## ZnGeN2 (R3m): the strain along [0001] under uniaxial stress required for a given density

For ZnGeN2 (R3m), the strain along [0001] under uniaxial stress was sought at which the density equals 6.003 g/cm³, within 0.007 g/cm³. The answer was obtained from PBEsol calculations in GPAW. The settings at which runs are possible are limited to -2, -1, 0, +1 and +2 %.

At +2 %, the first run gave 5.897 g/cm³. So far the value is too low. The next setting, 0 %, was picked on the side indicated by the fact that stretching a crystal usually lowers its density, and it gave 5.968 g/cm³. By a linear estimate through the last two runs, about −1.0 % would be needed. At −1 %, the nearest setting available, 6.002 g/cm³ was obtained. This agrees with the target of 6.003 g/cm³ within the tolerance. In total, three runs were made.